At which biaxial strain in the (0001) plane does the in-plane stress of Ge3Sn (P-3m1) reach −1.2 GPa, within 0.2 GPa? PBEsol calculations in GPAW 26.7.0 answer this. The answer is limited to the computed settings, which are -1.6, -0.8, +0.8 and +1.6 %.

The first run, at +0.8 %, gives 1.0 GPa. So far the value is too high. It is known that more stretching needs more tensile stress. Accordingly −0.8 % is tried next and yields −1.2 GPa. This is within the tolerance of the target, and the search ends after two runs.